## Search among crystals that contain niobium for a given formation energy

Which of 12 crystals that contain niobium has a formation energy of −2.8821 eV/atom, within 0.1000 eV/atom? The formation energy is calculated with r2SCAN in VASP 6.6.1, one candidate at a time. The following table lists the mean nearest-neighbour distance for every candidate, taken from earlier calculations.

```
candidate,structure,mean nearest-neighbour distance (Å)
Nb2Mo,I4/mmm,2.78
Nb6GaPb,Pm-3,2.63
Nb3WC2N2,Pm,2.20
TiTaNbN3,C2/c,2.13
TaNbO4,P2_1/c,2.01
NbWSiGe,Pmm2,2.57
NbAlO4,P2_1/c,1.91
Ta2NbN3,P-6,2.08
TaNbAsN,Cm,2.35
Nb2MoCN2,P3m1,2.16
TaNb3N4,Pm-3m,2.22
NbCuO3,R-3c,1.98
```

The search is guided by a trend seen in earlier results for crystals that contain niobium: where the mean nearest-neighbour distance is larger, the formation energy is mostly higher as well.

For the first candidate, TiTaNbN3, the formation energy comes out as −1.4214 eV/atom. The result is too high. A crystal with a smaller mean nearest-neighbour distance follows, NbAlO4 at 1.91 Å, and gives −2.9023 eV/atom. Its result meets the target of −2.8821 eV/atom within the tolerance, and the search among the crystals ends.